Among 13 crystals of three elements, we want one whose density is 5.064 g/cm³, within 0.200 g/cm³. The density comes from PET-MAD-S 1.6 calculations in UPET 0.3.1, one crystal at a time. Each candidate has a known mean atomic mass. You find it in the following table.

| candidate | structure | mean atomic mass (u) |
|---|---|---|
| Ga2SeS2 | Cc | 57 |
| HgCdSe2 | P3m1 | 118 |
| CoNi2Si6 | Immm | 38 |
| CdHgS2 | Cm | 94 |
| ZrWC | P4_2/mcm | 96 |
| Sc6VTe2 | P-62m | 64 |
| Mg5TeS4 | R3m | 38 |
| GaIn2As3 | P3m1 | 87 |
| SrSnO3 | cubic perovskite | 51 |
| SrAlSn | P6_3/mmc | 78 |
| Ni3Sn2P2 | R-3m | 68 |
| InTlTe2 | I4/mcm | 144 |
| Si2GeP4 | P2_1/m | 36 |

This rule holds for crystals of three elements in earlier results: if the mean atomic mass is higher, the density is mostly higher too. It guides the search.

1. First we calculate HgCdSe2. Its density is 6.665 g/cm³.
2. The result is too high. Next comes a crystal with a lower mean atomic mass. We take ZrWC (96 u) and get 11.879 g/cm³.
3. ZrWC gives a result further from the target. This contradicts the rule of thumb. Other things besides the mean atomic mass matter. We keep searching. We are above the target. The next crystal, Si2GeP4, has a lower mean atomic mass (36 u) and gives 2.696 g/cm³.
4. We draw a straight line through the last two results. It points to a mean atomic mass of about 51 u. The closest remaining crystal is SrSnO3 (51 u). Its result is 6.304 g/cm³.
5. The result is too high, so we go to a lower mean atomic mass. The next candidate is CoNi2Si6 (mean atomic mass 38 u). We get 5.016 g/cm³.

This is the crystal we were looking for.